Ta2O5 (Pmm2): adjusting biaxial strain in the (100) plane to reach a set volume per atom

The question was at which biaxial strain in the (100) plane the volume per atom of Ta2O5 (Pmm2) reaches 12.44 Å³, within 0.03 Å³. We answered it with PET-OMAD-S+D3(BJ) calculations in UPET. Runs were only possible at 0, +1, +2 and +3 %.

The search began at +3 %. The result was 12.87 Å³. Because stretching a crystal usually gives it more volume and the last result was too high, the next setting followed directly: +2 %. Its run gave 12.66 Å³.

From a linear estimate through the last two runs, the target lay at about +1.0 %. We ran the nearest available setting, +1 %, and got 12.44 Å³. This was close enough to 12.44 Å³, which ended the search after three runs.